Finding the biaxial strain in its plane at which GeP (single layer) reaches a set band gap

Goal: a band gap of 1.61 eV for GeP (single layer), within 0.01 eV, by adjusting the biaxial strain in its plane. All runs use LDA in GPAW. For the structures, I used the result of a relaxation with r2SCAN done before these runs. The available settings are -1, -0.5, 0, +0.5 and +1 %. I cannot run the calculation at any other value.

At 0 %, the first calculation yields 1.56 eV. That is too low, and one run does not tell me which way to go, so I make a second run at +0.5 %. It gives 1.50 eV.

The straight line through the last two results crosses the target at about −0.42 %. At the nearest setting, −0.5 %, I get 1.61 eV. The value is within the tolerance, which completes the search in three runs.